Among 9 crystals that contain copper, we seek a crystal whose maximum zone-centre phonon frequency without LO shift equals 253.22 cm⁻¹ to within 7.00 cm⁻¹. Candidates are calculated one after the other with LDA, using GPAW 26.7.0. The mean atomic mass of each candidate is already known and is listed in the following table.

<table>
<tr><th>candidate</th><th>structure</th><th>mean atomic mass (u)</th></tr>
<tr><td>MgCuBi</td><td>half-Heusler</td><td>99</td></tr>
<tr><td>GaCu2BSe4</td><td>I-4</td><td>65</td></tr>
<tr><td>Zr2Cu</td><td>I4/mmm</td><td>82</td></tr>
<tr><td>Cu3PSe4</td><td>P-43m</td><td>67</td></tr>
<tr><td>Cu2Au</td><td>CdI2 type</td><td>108</td></tr>
<tr><td>TiCu</td><td>P4/nmm</td><td>56</td></tr>
<tr><td>Li2CuAs</td><td>Heusler</td><td>38</td></tr>
<tr><td>NiCu2Ag</td><td>P4/mmm</td><td>73</td></tr>
<tr><td>NaCuS</td><td>P4/nmm</td><td>40</td></tr>
</table>

Within crystals that contain copper, those with a higher mean atomic mass have in earlier results mostly shown a lower maximum zone-centre phonon frequency without LO shift. The next candidate is chosen with this in mind. Starting with Cu3PSe4, one obtains 313.91 cm⁻¹. Being above the target, the result points to a crystal with a higher mean atomic mass. For Zr2Cu, with 82 u, the calculation gives 219.99 cm⁻¹. Joining the two most recent results by a straight line indicates a mean atomic mass of about 77 u. Among those left, NiCu2Ag (73 u) lies nearest and gives 257.48 cm⁻¹. With this result the search among the crystals is complete, after three runs.